Finding a crystal with a set transverse speed of sound among crystals of two elements

Which of 9 crystals of two elements reaches a transverse speed of sound of 3.682 km/s, within 0.070 km/s? We answer this with Tersoff in LAMMPS, calculating one candidate at a time. The table below shows the volume per atom of each candidate, as found in earlier calculations.

```
candidate,structure,volume per atom (Å³)
Si13Ge,Cm,20.206
Si3Ge5,P-43m,21.600
Si11Ge3,R3m,20.556
GaAs,wurtzite,22.578
SiGe9,I-4m2,22.346
SiC7,P-43m,6.734
SiGe,P-3m1,21.280
ZnO,wurtzite,11.792
Si11Ge,C2,20.234
```

The search draws on a trend from earlier results: crystals of two elements with a larger volume per atom mostly have a lower transverse speed of sound.

1. The search begins with Si11Ge, which gives 4.487 km/s.
2. Too high, so we choose GaAs, whose volume per atom is larger at 22.578 Å³. Its result is 2.715 km/s.
3. A linear estimate through the last two results gives a volume per atom of about 21.299 Å³ for the target. SiGe, at 21.280 Å³, comes closest among those left and yields 3.786 km/s.
4. A straight line through the last two results puts the target at a volume per atom of about 21.406 Å³. Among the remaining candidates, Si3Ge5 comes nearest (21.600 Å³), and it gives 3.647 km/s.

The result falls within the tolerance of the target, so this crystal is the one sought, found after four runs.